**The biaxial strain in the (0001) plane at which TiCdAsP (R3m) reaches a given in-plane stress**

This part of the data set asks at which biaxial strain in the (0001) plane the in-plane stress of TiCdAsP (R3m) reaches 1.79 GPa, within 0.20 GPa. The answer comes from calculations with PBEsol in GPAW 26.7.0. Calculations exist at -2, -1, +1 and +2 %. Settings in between were not run.

The search starts at +1 %, where the result is 0.87 GPa.

So far the value is too low. It is known that more stretching needs more tensile stress. This points to +2 % as the next setting, and the run there gives 1.81 GPa.

This is within the tolerance, and the search ends after two runs.

For exactly 1.79 GPa, interpolation between the runs gives a setting of about +1.98 %.